### Strain along [0001] under uniaxial stress and the mean nearest-neighbour distance of GeSn (wurtzite)

This part of the data set records a search for the strain along [0001] under uniaxial stress that brings the mean nearest-neighbour distance of GeSn (wurtzite) to 2.623 Å, to within 0.001 Å, using calculations with GFN1-xTB in tblite 0.8.0. Runs can be carried out at -2.4, -1.2, 0, +1.2 and +2.4 % and at no other settings.

The search begins at −1.2 %, where the result is 2.633 Å. The value so far was too high, and since stretching a crystal usually moves its atoms apart, the search moved to −2.4 %, which gave 2.623 Å. This is within the tolerance of the target, so the search ended here after two runs.